Which biaxial strain in the (0001) plane brings the volume per atom of GaBPN (P3m1) to its target value

We have been determining, by calculation with MACE-MPA-0+D3(BJ) in MACE, which biaxial strain in the (0001) plane gives GaBPN (P3m1) a volume per atom of 11.84 Å³ to within 0.05 Å³. Only the settings 0, +1.2, +2.4 and +3.6 % were available for runs, and no values between them have been computed.

A first run at 0 % yielded 11.74 Å³.

The value obtained so far was too low, and since stretching a crystal usually gives it more volume, the search moved to +2.4 %, which gave 12.19 Å³.

The results at 0 % and +2.4 % lie on either side of the target, so we continued at +1.2 %, between them, obtaining 11.97 Å³.

The search ended without a setting that meets the tolerance. The target of 11.84 Å³ lies between the results for the neighbouring settings 0 % and +1.2 %, but neither comes close enough, and the nearer of the two is 0 % with 11.74 Å³. A straight line between the two results reaches the target at about +0.5 %.